**Crystals of four elements screened for a wanted density of states near the Fermi level**

We searched 11 crystals of four elements for one with a density of states near the Fermi level of 0.44 states/eV per atom, within 0.03 states/eV per atom. Each candidate was calculated in turn with revPBE in Quantum ESPRESSO. The crystal structures had been relaxed beforehand with LDA. For each candidate, the table gives the known mean atomic mass.

| candidate | mean atomic mass (u) |
|---|---|
| Ti3V2CN4 (R-3m) | 31.4 |
| ZnCdPF (P-6m2) | 56.9 |
| TaNbNiMo3 (Cmm2) | 103.4 |
| Ba2TaBiO6 (P4/mmm) | 76.1 |
| TaNbAlMo3 (Cmm2) | 98.1 |
| Al2Ga2AsN3 (Cm) | 38.8 |
| Sr2TiMnSe6 (Fm-3m) | 75.2 |
| TiTaNbMo3 (Cmm2) | 101.6 |
| Ta2Nb2SiC3 (R3m) | 76.5 |
| TaNbWMo3 (Cmm2) | 124.3 |
| TaNbAgMo3 (Cmm2) | 111.6 |

Among crystals of four elements, a higher mean atomic mass mostly goes with a higher density of states near the Fermi level, according to earlier results. This trend guided the search. For TaNbAlMo3, the first candidate, the density of states near the Fermi level is 0.50 states/eV per atom. The value is too high. The next candidate, Ta2Nb2SiC3, has a lower mean atomic mass of 76.5 u and gives 0.53 states/eV per atom. The result for Ta2Nb2SiC3 moved away from the target, against the rule of thumb. The mean atomic mass is not all that counts. To lower the result, we chose Sr2TiMnSe6, whose mean atomic mass is lower (75.2 u). This gives 0.46 states/eV per atom. The result is within the tolerance, so the search ends with this crystal after three runs.